This report covers a search among 13 crystals that contain germanium for a band gap of 1.18 eV within 0.08 eV. Each candidate is calculated separately with SCAN+rVV10 in VASP 6.6.1. The mean nearest-neighbour distance of each candidate is known from earlier calculations and is listed below.

```json
[
  {"candidate": "Si3Ge3SnC", "structure": "P3m1", "mean nearest-neighbour distance (Å)": 2.235},
  {"candidate": "CdGeP2", "structure": "I-42d", "mean nearest-neighbour distance (Å)": 2.385},
  {"candidate": "Ge2SeS", "structure": "R-3m", "mean nearest-neighbour distance (Å)": 2.725},
  {"candidate": "GeS", "structure": "P3m1", "mean nearest-neighbour distance (Å)": 2.415},
  {"candidate": "SiGe2Sn", "structure": "Pmm2", "mean nearest-neighbour distance (Å)": 2.478},
  {"candidate": "GeTe2", "structure": "CdI2 type", "mean nearest-neighbour distance (Å)": 2.902},
  {"candidate": "GaInGe2Te6", "structure": "P312", "mean nearest-neighbour distance (Å)": 2.615},
  {"candidate": "In2Ge2O7", "structure": "C2/m", "mean nearest-neighbour distance (Å)": 1.814},
  {"candidate": "Mg2GeSnAs2P2", "structure": "C2", "mean nearest-neighbour distance (Å)": 2.435},
  {"candidate": "TaIrGe", "structure": "half-Heusler", "mean nearest-neighbour distance (Å)": 2.565},
  {"candidate": "GeSiC2", "structure": "P3m1", "mean nearest-neighbour distance (Å)": 1.910},
  {"candidate": "TiPtGe", "structure": "half-Heusler", "mean nearest-neighbour distance (Å)": 2.552},
  {"candidate": "CoGe2", "structure": "fluorite", "mean nearest-neighbour distance (Å)": 2.406}
]
```

Earlier results for crystals that contain germanium show that those with a larger mean nearest-neighbour distance mostly have a smaller band gap. This guides the choice of candidates.

First candidate: TaIrGe. Calculated band gap: 1.09 eV.

Below target. The next candidate, TiPtGe, has a smaller mean nearest-neighbour distance of 2.552 Å and returns 1.18 eV.

This crystal meets the target, and no further candidates need to be checked.